## Finding the pressure that gives Sr2ZrRuO6 (P4/mmm) a chosen lattice parameter c

The question here is which pressure sets the lattice parameter c of Sr2ZrRuO6 (P4/mmm) to 8.04 Å, within 0.01 Å, and we answer it with r2SCAN calculations in VASP 6.6.1. The available settings are 0, 4, 8 and 16 GPa, and no others.

The first run, at 0 GPa, gives 8.09 Å. So far the result is too high, and pressure usually shortens the lattice parameters. The search therefore continues with 8 GPa and obtains 7.99 Å. From a linear estimate through the last two runs, the target lies at about 4.0 GPa. The closest setting we can use is 4 GPa, which gives 8.04 Å. The result meets the target within the tolerance, and the search stops after three runs.

For reference, the table below collects every run from the preceding paragraphs in chronological order.

| pressure (GPa) | c (Å) |
|---|---|
| 0 | 8.09 |
| 8 | 7.99 |
| 4 | 8.04 |